This section determines the biaxial strain in the (0001) plane at which the mean nearest-neighbour distance of Bi2TeI (R-3m) equals 3.116 Å to within 0.001 Å, using rev-vdW-DF2 calculations in VASP. Within the present scheme, calculations are possible exclusively at -2.4, -1.6, -0.8 and 0 %.

The search begins at 0 %, where the value is 3.122 Å.
The current value is too high. It is known that stretching a crystal usually moves its atoms apart. The search therefore moves to −1.6 %, which yields 3.109 Å.
A linear estimate from the last two runs gives about −0.74 %. Since −0.8 % is the nearest available setting, it is used next, yielding 3.116 Å.
With this result inside the tolerance, the search ends.